# Looking through crystals that contain titanium for a given elastic constant C13

The task is to find, among 11 crystals that contain titanium, one with an elastic constant C13 of 100.72 GPa (within 6.00 GPa). Candidates are calculated one by one using MACE-MPA-0 in MACE. Here is the volume per atom of each candidate, from earlier calculations.

```
candidate   structure  volume per atom (Å³)
TiAlBi2O6          R3                 12.06
LiTiSnSbO6         R3                 12.27
TiSi5N8           I-4                 10.30
Mg2ZrTiO6      P4/mmm                 12.72
TiCu2          P6/mmm                 13.58
Ti3Al2Cu2        I4mm                 14.87
HfTi5N6         P-6m2                  9.84
TiO2           P3_221                 19.72
Ti2VC2       P6_3/mmc                 11.83
TiMo3C4         P-6m2                 10.44
Ti4Al3C6     P6_3/mmc                 10.76
```

In earlier results for crystals that contain titanium, the elastic constant C13 was mostly lower where the volume per atom was larger. This helps decide which candidate to try. First up is HfTi5N6, with an elastic constant C13 of 109.67 GPa. That is above the target. A crystal with a larger volume per atom should help, so TiSi5N8 (10.30 Å³) is next, giving 185.00 GPa. The result for TiSi5N8 moved away from the target, against the rule of thumb. So the volume per atom is not all that counts. Since the result is too high, we turn to TiCu2, which has a larger volume per atom (13.58 Å³). It gives 93.08 GPa. The linear estimate is a volume per atom of about 13.31 Å³. Mg2ZrTiO6, whose volume per atom is 12.72 Å³, comes nearest and gives 103.15 GPa. This is the crystal we were looking for, so the search stops here.